For AlGa5Sb6 (P3m1), where does the change in volume per atom hit -7.12 %, to within 0.30 %, as we vary the pressure? We find out with MACE-MPA-0 in MACE. Now, runs can be done at 1.5, 3, 4.5 and 6 GPa, but not at any other setting.

The first run is at 6 GPa, and it comes out at -9.17 %. An extreme setting was tried first, and its value is too low. The search therefore moves to the remaining side, starting with 3 GPa, which yields -5.17 %.

A straight line through the last two runs reaches the target at about 4.5 GPa. The nearest setting we can use is 4.5 GPa, and it gives -7.28 %. So we have hit the target of -7.12 % within the tolerance, and it took three runs in total.